Dependence of the density of Si9Ge7 (Pm) on biaxial strain in the (010) plane

The aim is the biaxial strain in the (010) plane giving Si9Ge7 (Pm) a density of 3.820 g/cm³, within 0.010 g/cm³, found by PBEsol calculations in GPAW. The computed data cover only the settings -2.4, -1.2, 0, +1.2 and +2.4 %.

The search starts at 0 %, with 3.713 g/cm³.

The value so far is too low. Since stretching a crystal usually lowers its density, the next run uses -2.4 %, which gives 3.843 g/cm³.

Since the target falls between the runs at -2.4 % and 0 %, the next run, at -1.2 %, gives 3.778 g/cm³.

The target of 3.820 g/cm³ lies between the results for the adjacent settings -2.4 % and -1.2 %, neither of which is within the tolerance. The search therefore ends without a match. The nearest result, 3.843 g/cm³, belongs to -2.4 %, and linear interpolation places the target at about -2.0 %.